Among 14 crystals of space group R3m, one with an effective electron mass of 0.30 mₑ, within 0.06 mₑ, is wanted. The calculations are done with PBEsol in Quantum ESPRESSO, candidate by candidate. The table below collects the minimum direct gap of the candidates, taken from earlier calculations.

\begin{tabular}{lr}
\hline
candidate & minimum direct gap (eV) \\
\hline
Zn2Cd3Te5 & 0.678 \\
Ga3BP4 & 0.753 \\
AlIn4AsP4 & 0.481 \\
ScAl2GaN4 & 2.269 \\
Zn5Cd2Se7 & 0.715 \\
Al3InAs2P2 & 1.620 \\
AlGa6As5P2 & 0.749 \\
Na2Li2SO & 2.252 \\
CaHfO2F2 & 4.676 \\
Zn2Cd3Se2S3 & 1.020 \\
CsS3F & 1.708 \\
BaSrIN & 1.511 \\
Mg2AsI & 0.683 \\
CuTeCN & 1.518 \\
\hline
\end{tabular}

We can narrow the search with a trend seen in earlier results for crystals of space group R3m: those with a larger minimum direct gap mostly also have a larger effective electron mass.

First, we calculate Zn2Cd3Te5. The result is 0.06 mₑ. Too low. The next choice is Zn2Cd3Se2S3, with a larger minimum direct gap of 1.020 eV, and it yields 0.10 mₑ. From a linear estimate, a minimum direct gap of about 2.730 eV should hit the target. Of the remaining crystals, ScAl2GaN4 is closest at 2.269 eV, and its result is 0.53 mₑ. Drawing a straight line through the previous two points, the target should be near a minimum direct gap of 1.601 eV. The nearest remaining candidate is Al3InAs2P2, at 1.620 eV, which gives 0.33 mₑ. Since this is close enough to 0.30 mₑ, we have found the crystal and stop here after four runs.